Here, 12 crystals that contain oxygen are candidates for a minimum direct gap of 3.2 eV, with a tolerance of 0.1 eV. Their minimum direct gaps are calculated singly with SCAN, run in VASP, until one fits. Each candidate's formation energy is known from earlier work of this kind and is shown in the following table.

| candidate | structure | formation energy (eV/atom) |
|---|---|---|
| Sr2ZrPbO6 | Fm-3m | −2.75 |
| LuYO3 | R-3c | −3.75 |
| LaScAl2O6 | P-3m1 | −3.47 |
| ZrTiO4 | I-4m2 | −3.57 |
| Ca3SiO | Pm-3m | −1.65 |
| BaTi2SnO6 | P4/mmm | −2.95 |
| K2ZrAlBO6 | R3m | −2.87 |
| LuYTa2O8 | P2 | −3.58 |
| KCdHCO3 | P-6m2 | −1.35 |
| KLuZr2O6 | Pmm2 | −3.45 |
| Ba2TiPbO6 | P4/mmm | −2.69 |
| TiGeO4 | Cmmm | −2.64 |

Earlier results for crystals that contain oxygen show that those with a higher formation energy mostly have a smaller minimum direct gap, and this guides the choice among the candidates.

The first candidate is LuYTa2O8, whose minimum direct gap comes out as 4.9 eV. Too high, then. Moving to a higher formation energy leads to Ba2TiPbO6 (−2.69 eV/atom), for which the calculation returns 1.5 eV. The target should lie near a formation energy of −3.13 eV/atom, by a straight line through the last two results. BaTi2SnO6 has −2.95 eV/atom, the nearest value left. The calculation gives 1.9 eV. With the value below the target, ZrTiO4 is chosen for its lower formation energy of −3.57 eV/atom. Its result is 2.9 eV. The results gathered so far, read alongside the guiding rule, place the formation energy of the sought crystal somewhere between −3.58 eV/atom and −3.57 eV/atom. No untested candidate sits within those bounds, and so the search ends here. The closest value came from ZrTiO4, with 2.9 eV.